The goal is the strain along [001] under uniaxial stress at which B2PN (P-4m2) has a minimum direct gap of 3.234 eV, to within 0.020 eV. Each run uses GFN1-xTB in tblite 0.8.0. Calculations can be done for 0, +1.5, +3 and +4.5 % and for no other setting.

A first calculation at 0 % gives 3.322 eV. The result is too high, and the first run sat at the edge of the range. So only one direction is left. Running +1.5 % gives 3.232 eV. This meets the target, 3.234 eV, within the tolerance. The search took two runs.